# Share of Sc replaced by Al as a handle on the formation energy of YSc4GaN6 (C2)

Let's find, for YSc4GaN6 (C2), the share of Sc replaced by Al at which the formation energy is -1.3325 eV/atom, allowing 0.0300 eV/atom either way. The calculations are done with PBE in VASP. Here the choice is fixed in advance: a run is possible at 0, 25, 50 and 100 % and at no other setting.

Starting with 0 %, the result is -1.4883 eV/atom. Look at where we started: an end of the range, and the value was already too low. Only one direction is left, so we go to 25 %, which gives -1.3284 eV/atom. So we are within the tolerance of the target and can stop here.